Among 13 crystals that contain tellurium, one is sought whose band gap lies within 0.09 eV of 0.89 eV. The band gap is obtained candidate by candidate from PBEsol calculations in CP2K 2026.2. Structural relaxation had been carried out earlier with r2SCAN.

Each candidate's mean atomic mass, known beforehand, is given in the table below.

\begin{tabular}{lr}
\hline
candidate & mean atomic mass (u) \\
\hline
MgZnCd2Te4 (Amm2) & 103.1 \\
BaSrTe4O12 (Amm2) & 51.5 \\
ScGeBiTe4 (Cmme) & 119.6 \\
HfTe2 (Fd-3m) & 144.6 \\
Pb4TeSO10 (Cm) & 71.8 \\
Zn2CdTe3 (Cmc2\_1) & 104.3 \\
PdTe2 (Pa-3) & 120.5 \\
Cs2TeI4Cl2 (I4/mmm) & 108.0 \\
MgPb2TeO6 (Fm-3m) & 66.2 \\
In2TeO2 (I4/mmm) & 77.8 \\
BaTeO3 (P2\_1/m) & 62.6 \\
MgZn2Te3 (Cmc2\_1) & 89.6 \\
K2Ga2TeSO2 (Pmm2) & 51.2 \\
\hline
\end{tabular}

Earlier results for crystals that contain tellurium show that those with a higher mean atomic mass mostly have a smaller band gap. This guides the choice of candidate.

The search begins with BaTeO3, which gives 2.67 eV. The result exceeds the target. The next candidate is therefore ScGeBiTe4, whose mean atomic mass is higher at 119.6 u, and it yields 0.00 eV. A linear estimate from the last two results places the target near a mean atomic mass of 100.6 u. The closest remaining candidate is MgZnCd2Te4, at 103.1 u, which yields 0.83 eV. This crystal meets the target within the tolerance and is the one sought, found after three runs.